Searching among point defects in crystals that contain aluminium for a chosen maximum gap near the Fermi level

In this example we have 16 point defects in crystals that contain aluminium and want to find one whose maximum gap near the Fermi level is 0.99 eV, within 0.20 eV. The maximum gap near the Fermi level is calculated for one candidate at a time, using r2SCAN in the unnamed code.

Earlier calculations have already provided the distance to the site's neighbours for every candidate, as shown in the table below.

<table>
<tr><th>candidate</th><th>crystal structure</th><th>defect</th><th>mean distance to neighbours (Å)</th></tr>
<tr><td>K2Al2Sb2O7</td><td>P-3m1</td><td>Sn-doped, cell of 26 atoms</td><td>1.956</td></tr>
<tr><td>LaAlO3</td><td>R-3c</td><td>7.14% P</td><td>1.729</td></tr>
<tr><td>Al4CdP4Se</td><td>R3m</td><td>S-doped, cell of 40 atoms</td><td>2.484</td></tr>
<tr><td>Al7GaP8</td><td>Pm</td><td>Ge-doped, cell of 32 atoms</td><td>2.439</td></tr>
<tr><td>AlGa2Sb3</td><td>C222_1</td><td>25% Mg</td><td>2.773</td></tr>
<tr><td>AlGaIn2As2P2</td><td>Fmm2</td><td>Fe-doped, cell of 32 atoms</td><td>2.403</td></tr>
<tr><td>Al2GaB2N5</td><td>R3m</td><td>Si-doped, cell of 40 atoms</td><td>1.735</td></tr>
<tr><td>AlP</td><td>zinc blende</td><td>3.7% Te</td><td>2.673</td></tr>
<tr><td>Al3As2P</td><td>P3m1</td><td>Ge-doped, cell of 24 atoms</td><td>2.458</td></tr>
<tr><td>MgAl2O4</td><td>spinel</td><td>3.12% Se</td><td>2.359</td></tr>
<tr><td>Al2Os</td><td>I4/mmm</td><td>Si-doped, −1.6% biaxial strain in the (001) plane, cell of 48 atoms</td><td>2.781</td></tr>
<tr><td>AlCuSe2</td><td>I-42d</td><td>Br-doped, cell of 32 atoms</td><td>3.155</td></tr>
<tr><td>Al2GaInP4</td><td>R3m</td><td>Pb-doped, cell of 32 atoms</td><td>2.654</td></tr>
<tr><td>AlAgTe2</td><td>I-42d</td><td>Sn-doped, cell of 32 atoms</td><td>2.675</td></tr>
<tr><td>Al4SeC2S</td><td>I-4</td><td>Cl-doped, cell of 64 atoms</td><td>2.571</td></tr>
<tr><td>AlGa5P6</td><td>C222</td><td>C-doped, cell of 24 atoms</td><td>2.029</td></tr>
</table>

For point defects in crystals that contain aluminium, earlier results suggest that a larger distance to the site's neighbours usually goes together with a smaller maximum gap near the Fermi level. This gives us a useful hint about which candidate to try next.

To get started, we calculate C-doped AlGa5P6 and obtain 1.70 eV.

Since the result is too high, the next candidate should have a larger distance to the site's neighbours. MgAl2O4 with 3.12% Se, at 2.359 Å, gives 4.60 eV.

With MgAl2O4 with 3.12% Se, the value went the wrong way, so the distance to the site's neighbours cannot be the only thing that counts. The search goes on. Since the result is too high, the next candidate should have a larger distance to the site's neighbours. Br-doped AlCuSe2, at 3.155 Å, gives 0.91 eV.

So this is the crystal we were looking for, with a result close enough to 0.99 eV. The search took three runs.